Goal: find the biaxial strain in its plane that gives SnSeS (single layer) an ionisation energy of 6.30 eV, to within 0.01 eV. Each run is a PBEsol calculation in VASP 6.6.1. The available settings are 0, +1, +2 and +3 %. No other settings can be run.

At 0 %, the first run gives 6.13 eV. After a first run at the end of the range that came out too low, only one direction is left. +1 % gives 6.22 eV.

A straight line through the last two runs reaches the target near +1.9 %. The closest available setting is +2 %, which gives 6.30 eV. That is close enough to 6.30 eV. The search stops after three runs.